**Identification of a crystal with a given transverse speed of sound from among crystals that contain gold**

From 8 crystals that contain gold, a crystal is to be identified whose transverse speed of sound is 2.37 km/s, within 0.04 km/s. The transverse speed of sound is obtained one candidate at a time from PBEsol calculations in ABINIT.

For each candidate, the already known mean atomic mass is listed below.

```
candidate         mean atomic mass (u)
Li3AuO (Pm-3m)                    46.8
LuAu (CsCl type)                 186.0
Na3AuO (Pm-3m)                    56.4
K2AuP (Cmcm)                      76.5
CsAu (CsCl type)                 164.9
Au2O (Pn-3m)                     136.6
K2AuSb (Cmcm)                     99.2
Rb3AuO (Pm-3m)                    93.9
```

Among crystals that contain gold, the transverse speed of sound has in earlier results mostly fallen as the mean atomic mass rises, and the search is guided accordingly.

1. The first candidate is CsAu, whose transverse speed of sound comes out as 1.03 km/s.
2. The result lies below the target. The next choice is therefore Na3AuO, whose mean atomic mass of 56.4 u is lower. Its result is 2.09 km/s.
3. Since the value is too low, a candidate with a lower mean atomic mass is chosen, namely Li3AuO (46.8 u). The calculation gives 2.36 km/s.

Li3AuO meets the target with 2.36 km/s, after three runs in total.